# Control of the density of HfTa2SiC2 (P-3m1) by pressure

This search seeks the pressure at which the density of HfTa2SiC2 (P-3m1) equals 12.40 g/cm³ within 0.03 g/cm³, computed with r2SCAN in GPAW 26.7.0. The accessible settings are restricted to 0, 2.5, 5 and 10 GPa.

We begin at 0 GPa and obtain 12.12 g/cm³. The value is too low. Since pressure raises the density, the next setting is 2.5 GPa, which gives 12.26 g/cm³.

From a straight line through the last two points, the target lies near 5.0 GPa. The run at 5 GPa, closest to it, yields 12.39 g/cm³. The target is reached at 5 GPa, with 12.39 g/cm³.